## Finding the pressure that gives Y2TeSe2 (I-4m2) a target density

We ask at which pressure the density of Y2TeSe2 (I-4m2) reaches 5.02 g/cm³, within 0.03 g/cm³. We answer this with PET-MAD-S 1.6+D3(BJ) calculations in UPET. Calculations are available only at 0, 2, 4 and 6 GPa.

The initial setting is 0 GPa. It yields 4.58 g/cm³. The current result is too low. It is known that pressure raises the density. This points to 2 GPa, which yields 4.76 g/cm³. The last two runs define a straight line. This line meets the target at about 4.9 GPa. We use 4 GPa, the nearest available setting, and obtain 4.93 g/cm³. The direction is correct and the distance is not yet sufficient. A run at 6 GPa returns 5.08 g/cm³. Settings 4 GPa and 6 GPa are adjacent, and their results enclose the target of 5.02 g/cm³. Neither is within the tolerance. The search therefore ends without a match. The nearest result is 5.08 g/cm³, obtained with 6 GPa. Interpolation suggests about 5.2 GPa.

The table below gives every run in chronological order.

| pressure (GPa) | density (g/cm³) |
|---|---|
| 0 | 4.58 |
| 2 | 4.76 |
| 4 | 4.93 |
| 6 | 5.08 |